Question: at which biaxial strain in the (001) plane does the minimum direct gap of Mg2ZnCdSeS3 (Cm) reach 3.808 eV, within 0.003 eV? Answered by calculations with GLLB-SC in GPAW. All structures had been relaxed with r2SCAN prior to the calculations. Settings that can be run are limited to -2.4, -1.2, 0, +1.2 and +2.4 %.

Run 1, at -1.2 %, gives 3.799 eV. Too low. One run does not show which way to go, so a second run at -2.4 %: 3.814 eV. The target 3.808 eV falls between the results of the neighbouring settings -2.4 % and -1.2 %. Neither is within tolerance. Best available: -2.4 %, 3.814 eV. By linear interpolation the target would be reached near -1.9 %.